The volume per atom of BaTe (rock salt) as a function of biaxial strain in the (001) plane

At what biaxial strain in the (001) plane is the volume per atom of BaTe (rock salt) equal to 43.3 Å³, within 0.2 Å³? We settle this with PBEsol calculations in Quantum ESPRESSO. Only the settings -2, -1, 0, +1 and +2 % can actually be computed here.

At 0 %, the first result is 41.9 Å³. We are too low at the moment. Recall that stretching a crystal usually gives it more volume. Following that, we try +2 % next, which gives 43.4 Å³. That is within the tolerance, so the search ends here after two runs. If we interpolate between the runs, the value hits 43.3 Å³ exactly at roughly +1.87 %.